The task is to find the biaxial strain in the (0001) plane that brings the in-plane stress of SiO2 (P6_222) to -2.3 GPa, within 0.2 GPa, with PBE+D3(BJ) calculations in SIESTA. Runs could be performed at -2, -1, +1 and +2 % and at no other settings.

The search starts at +1 %, which gives 1.2 GPa. Since more stretching needs more tensile stress and the present value is too high, -1 % is the natural next setting. It yields -1.2 GPa.

By a linear estimate from the last two runs, the target lies at about -1.9 %. The nearest setting, -2 %, yields -2.3 GPa. The result meets the target of -2.3 GPa within the tolerance, so the search stops here.

The table below summarizes every run, arranged in the sequence in which it was performed.

| strain (%) | in-plane stress (GPa) |
|---|---|
| 1 | 1.2 |
| -1 | -1.2 |
| -2 | -2.3 |